## Data on crystals that contain selenium: selection by effective electron mass

Which of 12 crystals that contain selenium has an effective electron mass of 0.11 mₑ, within 0.02 mₑ? The effective electron mass is calculated for one candidate at a time, with PBE+D3 in VASP. For each candidate, the minimum direct gap had already been calculated. These values are collected in the table below.

| candidate | minimum direct gap (eV) |
|---|---|
| Ga3InSe4 (P3m1) | 0.518 |
| Na2Se (antifluorite) | 2.147 |
| Cd3Sn3Se5S (P3m1) | 1.008 |
| LiSbSe2 (R-3m) | 0.600 |
| ZnCd3Se4 (P-43m) | 0.699 |
| Al2SeS (P-6m2) | 2.351 |
| Al2SeS (R3m) | 2.408 |
| Al4Se3S (P3m1) | 2.142 |
| In2SeS (P-6m2) | 0.448 |
| Al4Te2SeS (P3m1) | 1.155 |
| Al4TeSe2S (P3m1) | 1.350 |
| In4Se3S (P3m1) | 0.378 |

In the earlier results for crystals that contain selenium, the effective electron mass was mostly larger for crystals whose minimum direct gap is larger. This trend guided the order in which candidates were examined.

1. For the first candidate, Al2SeS (P-6m2), a value of 0.51 mₑ is found.
2. The last value lies above the target. Moving to a smaller minimum direct gap, Cd3Sn3Se5S (1.008 eV) is calculated, and 0.74 mₑ is obtained.
3. The result for Cd3Sn3Se5S has moved away from the target, against the rule of thumb, so the minimum direct gap is not all that counts. The search is continued. Since the value is too high, a candidate with a smaller minimum direct gap is chosen. In2SeS (0.448 eV) gives 0.10 mₑ.

The target 0.11 mₑ is thereby met, so this crystal was taken as the one looked for.